### Adjustment of share of O replaced by F toward a set lattice parameter c for Li3BiO4 (P2/c)

The target was a lattice parameter c of 5.398 Å for Li3BiO4 (P2/c), within 0.003 Å, reached by varying the share of O replaced by F. The calculations used SevenNet-l3i5 in SevenNet 0.13.0. Runs were possible only at 0, 4.17, 6.25 and 12.5 %.

Run 1 was made at 6.25 % and gave 5.403 Å. Since the result was too high and the direction was not yet known, a run at 12.5 % was added. It returned 5.537 Å.

The result moved away from the target. A run on the other side, at 0 %, gave 5.370 Å. The target lay between the results at 0 % and 6.25 %, so the next run was at 4.17 %, between them. It gave 5.390 Å. No setting met the tolerance. The target of 5.398 Å lay between the results for 4.17 % and 6.25 %, two neighbouring settings, but neither result came within the tolerance. The closest was 6.25 %, at 5.403 Å. A linear interpolation between the two results reached the target at about 5.5 %.